Question: at which pressure does the volume per atom of InTlCo4 (P-6m2) reach 12.953 Å³, within 0.020 Å³? We answer this with LDA calculations in GPAW. Only the settings 0, 2, 4 and 6 GPa are available for runs.

Run 1 is at 0 GPa and gives 13.220 Å³. The last result is too high. The relevant physics is that pressure lowers the volume per atom. 4 GPa lies on the side this suggests. Its result is 12.943 Å³. This value is close enough to the target of 12.953 Å³. The search took two runs.